The aim is to find the strain along [0001] under uniaxial stress at which NaLiTa2O6 (R3) has a mean nearest-neighbour distance of 1.9986 Å, to within 0.0004 Å. Calculations were carried out with PBE in VASP. Results can be obtained at -1.5, -0.75, 0, +0.75 and +1.5 %, but not at intermediate or further settings.

The first run, at -1.5 %, gives 2.0052 Å. With the first run at the outermost setting and its value too high, only settings on the opposite side are left to consider. The next run, at 0 %, gives 2.0011 Å.

The last two runs, joined by a straight line, point to approximately +0.91 %. At +0.75 %, the closest available setting, the value is 1.9988 Å. As this lies within the tolerance around the target value, 1.9986 Å, the search stops here after three runs.